Minimum direct gap of ScAlGaN3 (P3m1) as a function of shear strain between [1-100] and [11-20]

At what shear strain between [1-100] and [11-20] does the minimum direct gap of ScAlGaN3 (P3m1) come to 1.91 eV, within 0.02 eV? Calculations with PBE in VASP answer this. Values exist only at 0, +1.8, +3.6 and +5.4 %, with no intermediate settings.

At +3.6 % the result is 1.78 eV. This is too low, and the direction is not yet known, so a second run is made at +1.8 %, giving 1.90 eV. The result matches the target of 1.91 eV within the tolerance, so the search ends after two runs.